## Finding the biaxial strain in the (001) plane that gives In2Ag (I4/mcm) the volume per atom we want

Our goal here is a volume per atom of 22.298 Å³ for In2Ag (I4/mcm), within 0.020 Å³. We vary the biaxial strain in the (001) plane and calculate each setting with PET-MAD-S 1.6 in UPET. We can only run calculations at -1, -0.5, 0, +0.5 and +1 %, so those are the settings we have to work with.

We begin with 0 %, which gives 22.515 Å³. Right now we are too high. Here the physics helps: stretching a crystal usually gives it more volume. That points us to −0.5 %, which gives 22.404 Å³.

The linear estimate from the last two runs puts the target at about −0.98 %. So we go to −1 %, the nearest setting we have, which gives 22.306 Å³. That is within the tolerance, so we stop here after three runs.